Search over strain along [010] under uniaxial stress for a chosen density of Nb2VRe (P2/m)

The task is to find the strain along [010] under uniaxial stress at which the density of Nb2VRe (P2/m) reaches 11.355 g/cm³, within 0.005 g/cm³. Calculations with PBEsol in the unnamed code answer this. Calculations are available only at -1, 0, +1 and +2 %.

The first run is at 0 %. It gives 11.325 g/cm³. A result that is too low calls for a change of setting. The change is chosen because stretching a crystal usually lowers its density. -1 % is taken next. It yields 11.355 g/cm³. This value is close enough to the target. The search is complete.